Here the target is a transverse speed of sound of 1.2 km/s, within 0.1 km/s. There are 12 crystals of three elements to choose from. We work through them one at a time with PET-MAD-S 1.6 in UPET.

We start from known values. Earlier calculations give the volume per atom listed here for each candidate.

| candidate | structure | volume per atom (Å³) |
|---|---|---|
| Ti3TaSi4 | Pm | 14.78 |
| K2PbBr6 | P4/mnc | 34.07 |
| Ga3InSb4 | P-43m | 30.44 |
| Al4RuOs | P2_1/c | 13.92 |
| ZnSnAs2 | P3m1 | 25.46 |
| YIn4N5 | R-3m | 12.93 |
| ZrHfN2 | P-6m2 | 11.77 |
| ScVMo2 | P2/m | 16.18 |
| Ta4CN | P312 | 13.55 |
| Nb3AsP2 | Cm | 16.50 |
| Al2PN | P3m1 | 14.90 |
| ScIn3N4 | Pm-3m | 12.27 |

Earlier results for crystals of three elements show a pattern. Those with a larger volume per atom mostly have a lower transverse speed of sound. This guides our choice.

First up is Ta4CN, with a result of 2.9 km/s. That is too high. So we pick a crystal with a larger volume per atom: ZnSnAs2, whose volume per atom is 25.46 Å³. It gives 2.4 km/s. This is above the target. Next comes K2PbBr6, whose volume per atom is larger: 34.07 Å³. It gives 1.2 km/s. K2PbBr6 meets the target with 1.2 km/s. The search took three runs.